Calculations with TASK in GPAW 26.7.0 are used to find at which biaxial strain in the (0001) plane the band gap of Ga8Se7S (P3m1) comes to 2.23 eV, within 0.02 eV. Structures were taken from an earlier relaxation with PBE+D3(BJ). Calculations can be done at -3.6, -2.4, -1.2 and 0 % only.

At 0 %, the first run gives 2.01 eV. The starting setting was at the edge of the range, and its value is too low. So the search can only move one way. Next is −1.2 %, with a result of 2.12 eV. A linear estimate from the last two runs puts the target near −2.4 %. We run at −2.4 %, the closest setting, and get 2.23 eV. The result meets the target of 2.23 eV within the tolerance. The search ends after three runs.

The table below lists all runs in the order they were made.

| strain (%) | band gap (eV) |
|---|---|
| 0 | 2.01 |
| −1.2 | 2.12 |
| −2.4 | 2.23 |